This search covers 15 crystals of four elements. The target is a minimum direct gap of 1.39 eV, with a tolerance of 0.10 eV, and I calculate the candidates singly with PBE in VASP.

Here are the known values of the mean nearest-neighbour distance for the candidates, taken from earlier calculations.

| candidate | mean nearest-neighbour distance (Å) |
|---|---|
| Ag3Bi2SbS6 (P-3m1) | 2.80 |
| YScIn2N4 (Cm) | 2.31 |
| LuGa2InO6 (Cm) | 1.96 |
| Al2GaIn2N5 (Cm) | 1.97 |
| Mg4SiSnO8 (F-43m) | 1.89 |
| Zn2CdHgTe4 (Cm) | 2.73 |
| Al4CdSnO8 (F-43m) | 2.01 |
| ZnHgSeS (P3m1) | 2.48 |
| Ca2ZnCdO4 (Pm) | 2.12 |
| LiMgAlF6 (P-31c) | 1.88 |
| BaTiSi3O9 (P-6c2) | 1.74 |
| MgZn2CdTe4 (Cm) | 2.72 |
| La2BeSnO6 (R-3) | 2.03 |
| Mg2SiGeN4 (Pc) | 1.85 |
| Ba2NbInO6 (P4/mmm) | 2.20 |

To choose the next candidate, I relied on earlier results for crystals of four elements: in these, a larger mean nearest-neighbour distance mostly comes with a smaller minimum direct gap.

First I calculated BaTiSi3O9, and the minimum direct gap is 3.14 eV. Since the result is too high, I moved to La2BeSnO6, whose mean nearest-neighbour distance is larger at 2.03 Å. The result is 3.83 eV. The rule of thumb failed for La2BeSnO6, whose result moved away from the target. The mean nearest-neighbour distance alone does not settle it, so the search continues. Since the result is too high, I moved to ZnHgSeS, whose mean nearest-neighbour distance is larger at 2.48 Å. The result is 0.18 eV. A straight line through the last two results puts the target at a mean nearest-neighbour distance of about 2.33 Å. Of the remaining candidates, YScIn2N4 comes nearest (2.31 Å), and it gives 1.12 eV. From a linear estimate over the last two runs, the mean nearest-neighbour distance should be about 2.26 Å. The closest remaining candidate is Ba2NbInO6 at 2.20 Å, which gives 1.44 eV. I therefore ended the search here, since this is the crystal I set out to find.